Using UPET at the PET-OMat-S level, I search for the pressure that brings the density of TaMo5N6 (C2/m) to 10.17 g/cm³, with a tolerance of 0.01 g/cm³. For this question I was limited to 0, 2, 4 and 6 GPa.

I start at 0 GPa and obtain 10.12 g/cm³.

At this point my result was too low. It is known that pressure raises the density, so the next setting I chose was 4 GPa, and it yielded 10.23 g/cm³.

From a linear estimate based on the last two runs, I expect the target near 1.8 GPa. I run the closest available setting, 2 GPa, and obtain 10.17 g/cm³.

This matches the target of 10.17 g/cm³ within the tolerance, so I stopped the search after three runs.

Below, the runs appear in the order of their execution.

\begin{tabular}{lr}
\hline
pressure (GPa) & density (g/cm³) \\
\hline
0 & 10.12 \\
4 & 10.23 \\
2 & 10.17 \\
\hline
\end{tabular}